Band gap across crystals that contain oxygen: finding a crystal with a set value

Problem: which of 15 crystals that contain oxygen has a band gap of 3.2 eV, within 0.2 eV? The band gap is calculated for one candidate at a time with RPBE in SIESTA. Before these calculations, all structures were relaxed with a different method, LDA.

The candidates, with their known mean atomic mass, are:

```
candidate  structure  mean atomic mass (u)
Si2GeO6         C222                  25.0
Si3GeN4O2         P1                  24.5
Si2SnO6         C222                  30.1
SrCuSO            Pm                  49.8
La2AlRuO6     P4/mmm                  50.2
BaCaTi2O6         Pm                  36.9
SnPbBi2O6         R3                  84.0
MgTiBi2O6         R3                  58.6
NaNbO3        P4/mbm                  32.8
SiGe3N4O2         P1                  33.4
AlIn3O6           R3                  46.7
NaNbO3          Pnma                  32.8
ScGaIn2O6         R3                  44.0
AlGaO3          C2/m                  28.9
VIrO4           Cmmm                  51.2
```

For crystals that contain oxygen, a higher mean atomic mass mostly goes with a smaller band gap, as earlier results show. We use this to choose. Starting with BaCaTi2O6, the calculation gives a band gap of 2.1 eV. Too low, then. Next is Si3GeN4O2, whose mean atomic mass of 24.5 u is lower, and it yields 4.7 eV. To bring the result down, the search picks a crystal with a higher mean atomic mass: SiGe3N4O2 (33.4 u). It gives 3.7 eV. Here the search ends without a result. By the rule that guided it and the outcome of the three runs, the wanted mean atomic mass lies between 33.4 u and 36.9 u. Since none of the untried candidates falls in that interval, there is nothing left to compute. The closest value obtained was 3.7 eV, for SiGe3N4O2.